# Search among crystals that contain chlorine for a given density

Among 16 crystals that contain chlorine, the search looks for a density of 5.09 g/cm³, within 0.20 g/cm³. Each candidate is calculated in turn with PET-MAD-S 1.6+D3(BJ) in UPET 0.3.1.

The candidates and their known mean atomic masses:

| candidate | structure | mean atomic mass (u) |
|---|---|---|
| MgZnCl4 | C2/m | 39 |
| LaBe2N2Cl | P-6m2 | 37 |
| Cs2SnPbICl5 | Pmmm | 90 |
| Li5NCl2 | R-3m | 15 |
| HCl | Cmc2_1 | 18 |
| HfTiBr5Cl3 | P1 | 73 |
| Cd2BrCl3 | P3m1 | 69 |
| Zr2Br3Cl5 | P1 | 60 |
| SbCl3 | P6_3 | 57 |
| Bi4AsTe4Cl | C2/m | 146 |
| Ti2BrN2Cl | Pmm2 | 40 |
| K2CdCl2F2 | P4/mmm | 43 |
| HfNCl | Pmmn | 76 |
| Ti2Br3Cl5 | P1 | 51 |
| Cs2PdCl6 | Fm-3m | 65 |
| TeCl4 | I4_1/amd | 54 |

The choice is guided by earlier results for crystals that contain chlorine: where the mean atomic mass is higher, the density is mostly higher as well. Calculated first, K2CdCl2F2 has a density of 2.83 g/cm³. That is too low, so a crystal with a higher mean atomic mass is next: Cs2SnPbICl5, at 90 u. It gives 3.97 g/cm³. On a straight line through the last two points, the target lies near a mean atomic mass of 136 u. Bi4AsTe4Cl (146 u) is nearest and yields 7.41 g/cm³. Outcome: no match. The results and the search rule set a window for mean atomic mass from 90 u to 146 u. No untried candidate lies in the window. The closest result was 3.97 g/cm³, for Cs2SnPbICl5.